We determine, with SevenNet-l3i5 in SevenNet, the biaxial strain in the (100) plane at which ZrHfO4 (Pc) attains a density of 7.883 g/cm³ to within 0.008 g/cm³. Calculations are available only at 0, +0.5, +1 and +1.5 %.

At 0 %, the result is 7.993 g/cm³.

Because stretching a crystal usually lowers its density, a value that is too high points to +0.5 %. It gives 7.939 g/cm³.

A straight line through the last two runs reaches the target at about +1.02 %. The nearest available setting, +1 %, gives 7.885 g/cm³.

The result lies within tolerance, so the search stops after three runs.